Using WC in GPAW 26.7.0, the ionisation energy is calculated for candidates from a set of 10 films with (11-20) faces, one after another, until one reaches 6.6 eV within 0.1 eV. The crystal structures were relaxed beforehand with a different method, PBEsol. Earlier calculations give the band gap of each candidate, as listed in the following table.

| candidate | crystal structure | film | band gap (eV) |
|---|---|---|---|
| SnGeSiC(11-20) | P3m1 | 7.4 Å | 0.261 |
| AlBN2(11-20) | P3m1 | 4.3 Å | 1.886 |
| AlP(11-20) | wurtzite | 11.6 Å | 1.741 |
| CdZnS2(11-20) | – | 8 Å, S at the surface | 2.133 |
| BaPbH6(11-20) | R-3m | 3.6 Å | 0.940 |
| Al2GaP3(11-20) | P3m1 | 5.8 Å | 0.391 |
| KBrO3(11-20) | R3m | 8.9 Å | 4.133 |
| AlGaPN(11-20) | P3m1 | 6.9 Å | 1.542 |
| AlIn3P4(11-20) | P3m1 | 10.2 Å | 1.466 |
| AlBPN(11-20) | R3m | 4.7 Å | 0.429 |

Among films with (11-20) faces, a larger band gap has mostly gone with a higher ionisation energy in earlier results, and the search makes use of this. The first calculation is made for AlIn3P4(11-20) and yields 5.4 eV. This is too low, so the next candidate should have a larger band gap: KBrO3(11-20), with 4.133 eV. It gives 6.6 eV. This crystal meets the target of 6.6 eV within the tolerance, and the search ends after two runs.